Question: what pressure gives MgTa2O6 (P4_2/mnm) a lattice parameter c of 9.14 Å, within 0.01 Å? The runs below use PBEsol as implemented in VASP 6.6.1. I can run calculations only at the following settings: 0, 4, 8, 12 and 16 GPa.

The first run, at 8 GPa, gives 9.10 Å. Result so far: too low. It is known that pressure usually shortens the lattice parameters, which points to 0 GPa. That run gives 9.18 Å. From a straight line through the last two points, the target lies at roughly 4.0 GPa. I use 4 GPa and get 9.14 Å. The value is close enough to 9.14 Å, so I end the search after three runs.